The task is to find which of 16 crystals that contain indium has a band gap of 2.459 eV, within 0.100 eV. The band gap is calculated for one candidate at a time with HSE06 in VASP. Before these calculations, all structures had been relaxed with PBE.

Already known for every candidate is the mean atomic mass, listed here:

| candidate | structure | mean atomic mass (u) |
|---|---|---|
| Al2GaIn3As3P3 | P31m | 65 |
| AlInS3 | R3c | 48 |
| Sc5InN6 | C2/m | 35 |
| GaInAsP | Pm | 73 |
| Sc2InN3 | I4/mmm | 41 |
| Sc2AlInN4 | Cmmm | 36 |
| Ga5InSb3P3 | Cm | 77 |
| Al3InSb2As2 | Pmm2 | 74 |
| ScInSi2O7 | C2 | 30 |
| Sc2AlInN4 | P2/m | 36 |
| In2AsP | Pmm2 | 84 |
| In3B3Sb5As | P3m1 | 88 |
| AlInAsP | Pm | 62 |
| InBSbP | Pmm2 | 70 |
| InAgSi2O6 | I-42m | 37 |
| Al3InSb2AsP | Pmm2 | 68 |

Earlier results for crystals that contain indium show that those with a higher mean atomic mass mostly have a smaller band gap. The search uses this to choose the next candidate. Calculation of ScInSi2O7 comes first and gives 5.264 eV. Since the value is above the target, a crystal with a higher mean atomic mass is chosen next. This is Al3InSb2As2, at 74 u, and it gives 1.078 eV. The linear estimate from the last two results is a mean atomic mass of about 59 u. The closest remaining candidate is AlInAsP, with 62 u. It gives 1.719 eV. Linear estimate from the last two results: a mean atomic mass of about 48 u. Nearest candidate left: AlInS3, with 48 u, giving 2.401 eV. The result is close enough to the target, and the search stops at this crystal.